Finding the biaxial strain in the (111) plane that gives BeO (zinc blende) the wanted minimum direct gap

The question is simple to state: what biaxial strain in the (111) plane gives BeO (zinc blende) a minimum direct gap of 7.61 eV, to within 0.03 eV? Calculations with PBE in VASP provide the answer. The settings at which I am able to carry out runs are -1.6, -0.8, 0, +0.8 and +1.6 %.

I begin at +0.8 %, which gives 7.18 eV. Since the result lies below the target and one run says nothing about the direction, I add a run at 0 %, which gives 7.37 eV. The linear estimate from the last two runs puts the target at about −1.01 %. The nearest setting I can use is −0.8 %, and there I get 7.48 eV. A straight line through the last two runs reaches the target at about −1.75 %. The nearest setting available is −1.6 %, which gives 7.59 eV. That is close enough to the target of 7.61 eV, and I stop after four runs.